Solution sheet: defect formation energy of zinc vacancies

Which of 12 zinc vacancies has a defect formation energy of 2.354 eV, within 0.100 eV? The defect formation energy is calculated for one candidate at a time, with PET-OMat-S+D3(BJ) in UPET 0.3.1.

The table below gives the outward shift of the neighbours for each candidate. The values come from earlier calculations.

| candidate | crystal structure | defect | mean outward shift of neighbours (Å) |
|---|---|---|---|
| MgZn2CdTe2Se2 | Cmm2 | Zn vacancy, cell of 31 atoms | −0.219 |
| HgZnTe2 | R3m | Zn vacancy, +2.4% biaxial strain in the (0001) plane, cell of 27 atoms | −0.131 |
| Mg3Zn2CdO6 | P3m1 | Zn vacancy (site 2 of 2), cell of 35 atoms | 0.350 |
| MgZn5Se3S3 | P3m1 | Zn vacancy (site 4 of 5), cell of 35 atoms | −0.164 |
| BaZnAsF | P4/nmm | Zn vacancy, cell of 31 atoms | 0.014 |
| Mg3Zn2O5 | R-3m | Zn vacancy, cell of 39 atoms | 0.077 |
| MgZnO2 | P3m1 | Zn vacancy, cell of 35 atoms | 0.176 |
| ZnS | P4_2/mnm | Zn vacancy, cell of 31 atoms | −0.081 |
| ZnHgS2 | Cm | Zn vacancy, +0.5% biaxial strain in the (10-10) plane, cell of 31 atoms | −0.066 |
| Zn5SeS4 | I-4 | Zn vacancy (next to 3 S and 1 Se), cell of 29 atoms | −0.133 |
| MgZnCdO3 | P3m1 | Zn vacancy, cell of 23 atoms | 0.209 |
| MgZn2O3 | P6_3mc | Zn vacancy (site 1 of 2), cell of 47 atoms | 0.193 |

We choose by outward shift of the neighbours. For zinc vacancies, a larger outward shift of the neighbours has mostly gone with a higher defect formation energy. The Zn vacancy in MgZnCdO3 is calculated first. Its defect formation energy is 5.593 eV. Too high. Next is the Zn vacancy in MgZn5Se3S3, whose outward shift of the neighbours is smaller (−0.164 Å). The result is 3.138 eV. That is too high. So a crystal with a smaller outward shift of the neighbours is next: the Zn vacancy in MgZn2CdTe2Se2, with −0.219 Å. It gives 2.380 eV. This crystal matches the target. The search ends.